Density of Hf2AlW2C3 (P-3m1) as a function of biaxial strain in the (0001) plane

A series of r2SCAN calculations with VASP was used to identify the biaxial strain in the (0001) plane at which the density of Hf2AlW2C3 (P-3m1) comes to 12.607 g/cm³, within 0.050 g/cm³. Calculations are available only at the following settings: -3, -1.5, 0, +1.5 and +3 %.

An initial calculation at 0 % yields 12.373 g/cm³.

Because stretching a crystal usually lowers its density, a value that is too low indicates on which side the target lies. The next run was therefore made at -1.5 % and yielded 12.624 g/cm³.

The result is within the tolerance, so no further runs were required.